### KTaO3 (cubic perovskite): biaxial strain in the plane normal to [111] needed for a given energy above the undeformed crystal

KTaO3 (cubic perovskite), energy above the undeformed crystal. Want 19 meV/atom, within 1 meV/atom. Will scan biaxial strain in the plane normal to [111]. PBEsol calculations in the unnamed code. The available settings are -2.5, -2, -1.5, -1 and −0.5 %. Nothing in between can be run.

At −1 % the value is 3 meV/atom. Value too low at this point. The energy rises as the crystal is deformed further, so we try −1.5 % next. The run gives 7 meV/atom.

Closer, still short. Further to −2.5 %. Result: 18 meV/atom. That is within the tolerance. We stop here.